**Target electron affinity for BiSb5Te9 (single layer): search over the strain along the line at right angles to a shortest lattice vector under uniaxial stress**

This page records a search for the strain along the line at right angles to a shortest lattice vector under uniaxial stress that gives BiSb5Te9 (single layer) an electron affinity of 4.34 eV, within 0.01 eV. All runs were made with revPBE in GPAW 26.7.0. All structures had been relaxed beforehand, with PBE. No settings other than -2, -1, 0, +1 and +2 % are accessible for the runs.

A first run at 0 % gives 4.28 eV.

Too low a value is found, but one run does not show the direction. A second run at -2 % gives 4.19 eV.

The linear estimate from the last two runs is about +1.3 %. At +1 %, the closest setting available, 4.34 eV is obtained.

This result is accepted, as it falls within the tolerance of the target. The search required three runs.